Target: a Debye temperature of 403 K, within 10 K. Candidates: 10 crystals that contain hafnium. Method: PET-OMat-S in UPET, one candidate at a time. The mean atomic mass is already known for each candidate:

| candidate | structure | mean atomic mass (u) |
|---|---|---|
| KHf2FeO6 | Pmmm | 54.8 |
| Zr5HfO6 | P-6 | 60.9 |
| HfWSi | P3m1 | 130.1 |
| HfTi2MoSi4 | Pm | 60.3 |
| Zr3Hf3AlSn | R3 | 119.4 |
| HfCrGa4 | Pmmm | 84.9 |
| Hf4NbCrN6 | P-3m1 | 78.6 |
| Hf3Sn3N8 | R3 | 71.7 |
| HfSi3Ge2N8 | Cm | 37.1 |
| HfPbO3 | cubic perovskite | 86.7 |

For crystals that contain hafnium, earlier results link the two properties. Those with a higher mean atomic mass mostly have a lower Debye temperature. The next candidate is chosen on this basis.

First we calculate Hf4NbCrN6. The Debye temperature is 496 K. Above the target, so we move to a higher mean atomic mass. HfPbO3 has 86.7 u and gives 403 K. This crystal meets the target of 403 K. The search ends here.